**Determination of the pressure at which H2C6S2I2O (P-1) attains a specified lattice parameter a**

Calculations with HSE06+D3(BJ), carried out in the unnamed plane-wave code, were used to determine the pressure at which the lattice parameter a of H2C6S2I2O (P-1) equals 6.495 Å within 0.020 Å. Calculations are available only at the following settings: 0, 1.5, 3 and 4.5 GPa.

The search begins at 3 GPa, where the result is 6.570 Å.

As pressure usually shortens the lattice parameters, and the value obtained so far was too high, the search continued with 4.5 GPa. The result was 6.481 Å. As the result falls within the tolerance, the search is complete.